For MgAl2C2 (P-3m1), I searched for the pressure that gives a volume per atom of 11.22 Å³ within 0.03 Å³, using calculations with PBEsol in VASP 6.6.1. Runs were possible only at 0, 2, 4 and 8 GPa, so I had to choose from these values.

The first calculation was at 0 GPa, and the result was 11.39 Å³.

Because pressure lowers the volume per atom, and my value was too high, I tried 2 GPa next and obtained 11.23 Å³. Since this lies within the tolerance, I took it as the final result and stopped.